### Target mean nearest-neighbour distance of TaNbCN (Cm): search over the thickness of a film with (010) faces

The mean nearest-neighbour distance of TaNbCN (Cm) is to be brought to 2.1368 Å, within 0.0020 Å, by choosing the thickness of a film with (010) faces. Calculations use PET-MAD-S 1.6 in UPET. Only the settings 4.5, 6, 7.5 and 9 Å are available for calculation.

The search starts at 9 Å, which gives 2.1463 Å. A value that is too high at the end of the range leaves only one direction open. This was the case for the first run. The next run used 6 Å. The calculation gave 2.1076 Å.

The target is bracketed by the runs at 6 Å and 9 Å. The run at 7.5 Å yields 2.1362 Å. This result matches the target of 2.1368 Å within the tolerance. The search ends here, after three runs.

Every run described above appears in the table below, listed in the order it was made.

<table>
<tr><th>thickness (Å)</th><th>mean nearest-neighbour distance (Å)</th></tr>
<tr><td>9</td><td>2.1463</td></tr>
<tr><td>6</td><td>2.1076</td></tr>
<tr><td>7.5</td><td>2.1362</td></tr>
</table>